To find the biaxial strain in the (001) plane at which ZnCd2HgS4 (Pm) has a volume per atom of 23.35 Å³ within 0.07 Å³, runs at several settings are calculated with r2SCAN in VASP. Calculations are available only at -3, -1.5, 0, +1.5 and +3 %.

The calculation at 0 %, the first in the series, gives 24.03 Å³. So far the value is too high. It is known that stretching a crystal usually gives it more volume, and this points to −3 % as the next setting. The calculation there gives 23.36 Å³. The result is within the tolerance, and with that the search is complete after two runs.